The mean nearest-neighbour distance of ZrHf3O8 (I-42m) as a function of strain along [001] under uniaxial stress

Using PBEsol in VASP 6.6.1, we search for the strain along [001] under uniaxial stress that gives ZrHf3O8 (I-42m) a mean nearest-neighbour distance of 2.0626 Å, within 0.0007 Å. The settings available for the runs were -3, -2, -1 and 0 %, and no others.

We start at 0 %, which gives 2.0586 Å. Our first run used the outermost setting there is, and the value it gave is too low. That leaves just one side to explore, so we move on to -1 %, which yields 2.0631 Å. The result is within the tolerance, so the search is complete after two runs in total.